Finding the pressure that gives Mg2Si (antifluorite) a chosen lattice parameter a

For Mg2Si (antifluorite), what pressure gives a lattice parameter a of 6.2268 Å within 0.0070 Å? Calculations with r2SCAN, done in VASP 6.6.1, will tell us. Runs were not possible at arbitrary settings. We could use 0, 1.5, 3 and 4.5 GPa and no others.

At 0 GPa, the starting point, the calculation yields 6.3278 Å. The result so far is too high. Since pressure usually shortens the lattice parameters, the next setting should lie on the side that corrects this, so we ran 1.5 GPa, which gave 6.2770 Å.

Assuming the result changes linearly through the last two runs, the target lies at about 3.0 GPa. Using the nearest possible setting, 3 GPa, we obtain 6.2310 Å. The value is within the tolerance, which completes the search after three runs.

The table below lists every run described above, in the order in which it was made.

| pressure (GPa) | a (Å) |
|---|---|
| 0 | 6.3278 |
| 1.5 | 6.2770 |
| 3 | 6.2310 |